Target maximum zone-centre phonon frequency without LO shift 901.6 cm⁻¹, tolerance 20.0 cm⁻¹, among 11 crystals that contain vanadium. Calculations one candidate at a time, PET-OMat-S in UPET 0.3.1. Candidates with their known mean atomic mass:

| candidate | structure | mean atomic mass (u) |
|---|---|---|
| K2TaVO6 | P4mm | 40.6 |
| TaV3O8 | Pmmm | 38.5 |
| V2Co3Cu3 | C2/m | 58.7 |
| Hf2TiVO8 | P-4m2 | 48.6 |
| ZrVCo6Ge5 | P-6m2 | 66.1 |
| VBrN | Cmmm | 48.3 |
| Zr2VCo3Si3 | Amm2 | 54.9 |
| Ta3VN2 | P3m1 | 103.6 |
| Mg2VAlO6 | Cc | 22.3 |
| YVO3 | cubic perovskite | 37.6 |
| TaNbVN3 | P-6 | 61.1 |

Among crystals that contain vanadium, those with a higher mean atomic mass have mostly had a lower maximum zone-centre phonon frequency without LO shift in earlier results. The choice follows this trend.

First run on YVO3: 732.5 cm⁻¹. Since the value is below the target, Mg2VAlO6 follows, with its lower mean atomic mass of 22.3 u. It gives 903.5 cm⁻¹. This crystal meets the target within tolerance, found after two runs. End of search.